# Biaxial strain in the (010) plane as a control on the mean nearest-neighbour distance of Al3B5As8 (Cm)

We ask at which biaxial strain in the (010) plane the mean nearest-neighbour distance of Al3B5As8 (Cm) reaches 2.0919 Å, within 0.0020 Å, and answer this with r2SCAN calculations in VASP 6.6.1. Calculations are available only at the following settings: -2, -1, 0, +1 and +2 %.

The search opens with a run at 0 %, which gives 2.0688 Å. The current value is too low, and the physics offers a clear guide here: stretching a crystal usually moves its atoms apart. Following this, the search turns to +2 %, where the value is 2.0913 Å. This meets the target of 2.0919 Å within the tolerance, which concludes the search after two runs.